Among 16 point defects in crystals that contain aluminium, one with a maximum gap near the Fermi level of 1.51 eV, within 0.10 eV, is sought. Each candidate gets its own PBEsol calculation in VASP. Each candidate and its change in volume per atom, computed earlier:

```
candidate,crystal structure,defect,change in volume (%)
TaNb3Al4O16,Immm,"Sc-doped, cell of 24 atoms",3.4
Al2GaInN4,P3m1,"Mg-doped, cell of 32 atoms",0.7
AlGa3Sb2As2,P-4m2,"Zn-doped, cell of 32 atoms",-0.6
Al2Ga3InP6,Pmm2,16.7% S,0.2
Al3Ga3InP7,Cm,11.1% Ge,0.0
AlCuO2,P6_3/mmc,"Ag-doped, cell of 32 atoms",1.3
Al4GaAs5,Cm,25% Cd,3.4
Al2InSb2As,P3m1,"S-doped, cell of 24 atoms",-2.1
Al2AsP,P-4m2,"Se-doped, cell of 32 atoms",0.4
ScAlGa2N4,P-42m,12.5% C,1.5
Al2O3,R-3c,"F-doped, cell of 40 atoms",2.5
LiAlO2,R-3m,"Pb-doped, −0.75% biaxial strain in the (0001) plane, cell of 28 atoms",3.0
Al2GaP3,Imm2,"Si-doped, cell of 30 atoms",0.7
AlGa2As3,P3m1,"Ge-doped, cell of 24 atoms",0.2
Al3AsP2,Imm2,"Sn-doped, cell of 30 atoms",1.1
Al2CdS4,I-4,10% Si,1.4
```

In point defects in crystals that contain aluminium, change in volume per atom is a useful guide, since earlier results mostly pair a larger change in volume per atom with a larger maximum gap near the Fermi level. The first candidate is S-doped Al2InSb2As. Its maximum gap near the Fermi level comes out as 0.24 eV. Since the value is too low, Al3Ga3InP7 with 11.1% Ge is tried next for its larger change in volume per atom of 0.0 %. It gives 1.26 eV. A linear estimate from the last two results points to a change in volume per atom near 0.5 %. The closest remaining candidate is Se-doped Al2AsP, at 0.4 %, which gives 1.23 eV. For Se-doped Al2AsP the value moved away from the target, against the rule of thumb. The change in volume per atom alone does not decide, and the search continues. To raise the result, the next crystal has a larger change in volume per atom: Mg-doped Al2GaInN4, at 0.7 %. Its calculation gives 1.52 eV. The search ends here, with this crystal as the answer.